**Screening of crystals with the wurtzite structure for a target band gap**

The search concerned 8 crystals with the wurtzite structure. A band gap of 1.71 eV, with a tolerance of 0.09 eV, was to be found, and the candidates were calculated one at a time at the LDA level with SIESTA 5.4.2. Structural relaxation had been performed with r2SCAN before the calculations reported here.

The following table lists the candidates together with their known mean atomic mass.

| candidate | mean atomic mass (u) |
|---|---|
| InN | 64.4 |
| AlAs | 51.0 |
| SiGe | 50.4 |
| ZnS | 48.7 |
| GaP | 50.3 |
| HgS | 116.3 |
| GaSb | 95.7 |
| AlN | 20.5 |

In earlier results for crystals with the wurtzite structure, candidates with a higher mean atomic mass mostly showed a smaller band gap. The search is directed accordingly.

1. For InN, calculated first, the result was 0.00 eV.
2. The value falls short of the target. Accordingly, ZnS, whose mean atomic mass is lower at 48.7 u, was calculated next and yielded 2.28 eV.
3. A linear estimate from the last two results indicated a mean atomic mass of about 52.6 u. The nearest remaining candidate, AlAs (51.0 u), yielded 1.71 eV.

This crystal is therefore the one that was sought, and the search is ended.